For Ga3SbAsP (Imm2) we seek the strain along [001] under uniaxial stress that brings its band gap to 0.95 eV, allowing a tolerance of 0.01 eV. The calculations are run with HSE06@PBE in GPAW 26.7.0. Before these calculations were made, each structure was relaxed using PBEsol. The settings at which a run can be made are -1.2, 0, +1.2 and +2.4 %, and none besides.

At 0 % the calculation gives 1.00 eV.

We are above the target, but with only one point we cannot say which way to move. A run at +1.2 % gives 0.95 eV. This lies within the tolerance, so we are finished after two runs.